The question is what biaxial strain in the (0001) plane brings the mean nearest-neighbour distance of Li2NbBiO6 (R3) to 2.043 Å, give or take 0.001 Å. It is settled by SevenNet-0 calculations in SevenNet. The available settings are -3, -2, -1 and 0 %, and no others.

A first run is made at −1 %. It gives 2.035 Å.

The value so far is too low. Since stretching a crystal usually moves its atoms apart, the next setting is 0 %, on the side this points to. It gives 2.043 Å.

This is close enough, and the search ends.